At which pressure does the lattice parameter c of AlB7N8 (Fmm2) reach 8.959 Å, to within 0.001 Å? Calculations with PET-OMAD-S+D3(BJ) in UPET can answer that. The calculations can only be run at a fixed set of settings: 0, 0.5, 1 and 2 GPa.

The search opens at 0 GPa, with a result of 8.964 Å. The result so far is too high, and physics points the way: pressure usually shortens the lattice parameters. Moving accordingly to 0.5 GPa gives 8.959 Å. This lands close enough to the target of 8.959 Å, and the search stops there.